At which biaxial strain in the (001) plane does the mean nearest-neighbour distance of AlSb (zinc blende) come to 2.688 Å, within 0.002 Å? We settle this by calculations with SevenNet-0 in SevenNet 0.13.0. Calculations are available only at the following settings: -1.5, 0, +1.5 and +3 %.

A first calculation at 0 % yields 2.698 Å. The value so far is too high. Since stretching a crystal usually moves its atoms apart, the next setting to try is -1.5 %, which gives 2.687 Å. The result lies within the tolerance of the target value, so no further runs are needed. If exactly 2.688 Å is wanted, interpolation between the runs suggests about -1.36 %.